We look for a crystal among 12 crystals of space group P4/mmm with a volume per atom of 10.4 Å³. A result within 0.7 Å³ counts. Each candidate is calculated on its own with vdW-DF-cx in SIESTA 5.4.2.

The table below gives the known mean atomic mass of every candidate.

```
candidate   mean atomic mass (u)
ZrNbCN                     52.54
Cs2NaLaCl6                 64.04
SrTi2PbO6                  48.65
TiAlBi2O6                  58.88
Sc2AlGaN4                  30.33
Ba2ZrPbO6                  66.91
Sr2TiTaO6                  50.01
YPbPTe                    113.67
TaW2Mo                    161.15
SrHf2PbO6                  74.78
SrZr2PbO6                  57.33
Al2RhRu                    64.49
```

Earlier results for crystals of space group P4/mmm show a trend. Those with a higher mean atomic mass mostly have a larger volume per atom. I used this to choose the next candidate.

The search begins with Al2RhRu. Its volume per atom is 13.4 Å³. Since the result is too high, we look for a lower mean atomic mass. Sr2TiTaO6 has 50.01 u. Its result is 12.5 Å³. The value is too high, so the next crystal needs a lower mean atomic mass. We try SrTi2PbO6 (48.65 u) and get 12.1 Å³. The result is above the target. The next candidate should have a lower mean atomic mass. We choose Sc2AlGaN4, at 30.33 u. It gives 10.4 Å³. The value is close enough to 10.4 Å³. This crystal is the answer.